Task for LiAlGe (half-Heusler): tune the share of Ge replaced by Si until the lattice parameter a hits 5.9098 Å, within 0.0030 Å. All runs use PET-OMAD-S in UPET. We can run the calculations only at 0, 25, 50, 75 and 100 %.

The run at 0 % gives 5.9560 Å. The value from the first run, at an end of the range, is too high. The search therefore continues on the remaining side with 25 %, and the result is 5.9402 Å. Drawing a straight line through the last two points puts the target near 73 %. At 75 %, the nearest option, we obtain 5.9112 Å. That is within the tolerance. The search takes three runs in total.